### Selection of a crystal by maximum gap near the Fermi level from arsenic-doped crystals that contain germanium

Which of 8 arsenic-doped crystals that contain germanium had a maximum gap near the Fermi level of 0.44 eV, to within 0.01 eV, was determined by calculating one candidate at a time with LDA in CP2K 2026.2. The change in volume per atom of each candidate was known from earlier calculations and is listed in the table below.

```
candidate  crystal structure                      defect  change in volume (%)
Si2GeSn                P-4m2  As-doped, cell of 32 atoms                -1.291
Sc2Ge2Te5              P-3m1  As-doped, cell of 36 atoms                -1.906
Si7Ge                   Amm2  As-doped, cell of 32 atoms                -0.254
Si7Ge3                    Cm  As-doped, cell of 30 atoms                 0.123
Si3Ge2                    Cm  As-doped, cell of 30 atoms                 0.219
Ge2Bi2Te5              P-3m1  As-doped, cell of 36 atoms                -1.927
SiGe3                    R3m  As-doped, cell of 28 atoms                 0.689
Si2GeC                 I-42d  As-doped, cell of 32 atoms                -0.311
```

For arsenic-doped crystals that contain germanium, earlier results showed that the maximum gap near the Fermi level was mostly larger where the change in volume per atom was larger. The search made use of this.

The first candidate was As-doped Sc2Ge2Te5, with a maximum gap near the Fermi level of 0.35 eV. Since the value was below the target, the search moved to a larger change in volume per atom with As-doped Si2GeSn, at -1.291 %, which gave 0.28 eV. Contrary to the rule of thumb, As-doped Si2GeSn gave a result further from the target. The change in volume per atom evidently did not decide everything, and the search continued. Since the value was below the target, the search moved to a larger change in volume per atom with As-doped Si3Ge2, at 0.219 %, which gave 0.44 eV. This crystal was the one sought, and no further candidates were examined.